# Which strain along [110] under uniaxial stress gives the target band gap for SiC (zinc blende)

The target was a band gap of 1.75 eV for SiC (zinc blende), with a tolerance of 0.01 eV, and the setting to find was the strain along [110] under uniaxial stress. All runs used optB88-vdW in CP2K. I was limited to runs at -2.4, -1.6, -0.8 and 0 %, so no intermediate settings were tried.

The first run, at -0.8 %, gave 1.67 eV.

The value was below the target, but a single run gave no direction, so I tried 0 % as well. That gave 1.75 eV.

That matched the target of 1.75 eV within the tolerance, so I stopped.